### Finding the biaxial strain in the (001) plane that gives InN (zinc blende) a target maximum zone-centre phonon frequency without LO shift

We want to find the biaxial strain in the (001) plane that brings the maximum zone-centre phonon frequency without LO shift of InN (zinc blende) to 463.0 cm⁻¹, give or take 2.0 cm⁻¹, using PET-MAD-S 1.6 in UPET. Runs can be done at -2.4, -1.6, -0.8 and 0 %, but not at any setting in between or beyond.

We start at 0 % and get 457.7 cm⁻¹. The value from the first run, taken at one end of the settings, is too low. Settings on one side are all that is left to try. Next comes -0.8 %, giving 469.2 cm⁻¹. The search ends without a match. The neighbouring settings -0.8 % and 0 % give results on either side of 463.0 cm⁻¹, and neither falls within the tolerance. Closest is 0 %, at 457.7 cm⁻¹. Drawing a straight line between them puts the target at roughly -0.37 %.